The aim was to find which of 16 crystals of space group P3m1 had a volume per atom of 22.44 Å³, within 0.60 Å³. The volume per atom was calculated for one candidate at a time with PET-OMAD-S in UPET 0.3.1.

The mean atomic mass was available for all candidates before the search and is shown in the following table.

```
candidate   mean atomic mass (u)
B2SbP                         44
Zr3Hf2TaN6                    75
ZnCd2HgS4                     77
GaB3Sb2N2                     47
Ga3SbAsP                      73
TaC                           96
HfTa4WC6                      97
Al2Ga3BN6                     30
GeSn4C                        93
AlB3As2N2                     30
ScInPN                        51
YZr2Ti                        80
Ga3In2AsN6                    50
HgPbSe2                      141
GaIn2As3                      87
SiGe15                        70
```

In earlier results for crystals of space group P3m1, those with a higher mean atomic mass mostly also had a larger volume per atom, and this trend guided the search.

The search began with AlB3As2N2, whose volume per atom came out as 11.08 Å³. This was too low, so a crystal with a higher mean atomic mass came next: ZnCd2HgS4, with a mean atomic mass of 77 u. It gave 23.45 Å³. The straight line through the two latest results met the target at a mean atomic mass of about 73 u, and Ga3SbAsP, at 73 u, was the nearest candidate left. It gave 23.61 Å³. The result for Ga3SbAsP moved away from the target, against the rule of thumb, so the mean atomic mass was not all that mattered. The search continued. Being too high, this pointed to a crystal with a lower mean atomic mass. The choice was ScInPN, with 51 u, and it gave 19.12 Å³. A linear estimate from the last two results placed the target near a mean atomic mass of 67 u. The closest remaining candidate was SiGe15, at 70 u, which gave 22.57 Å³. The search ended here, since this crystal was the one being looked for.